**Finding the biaxial strain in its plane that gives AlGaIn2Se6 (single layer) the wanted ionisation energy**

I want to know at which biaxial strain in its plane the ionisation energy of AlGaIn2Se6 (single layer) comes to 6.03 eV, within 0.02 eV. To find out, I run HSE06 calculations in VASP 6.6.1. For the structures themselves I relied on a prior relaxation with PBEsol. I can only run the calculation at the following settings: 0, +1.5, +3 and +6 %.

The first run, at +6 %, gives 6.33 eV. My first run used a setting at the end of the range, and its value came out too high. Only settings on one side remain, so I try +3 % next, which gives 6.13 eV.

A straight line through the last two runs reaches the target at about +1.5 %. The nearest setting available is +1.5 %, which gives 6.02 eV. That meets the tolerance, and the search is complete.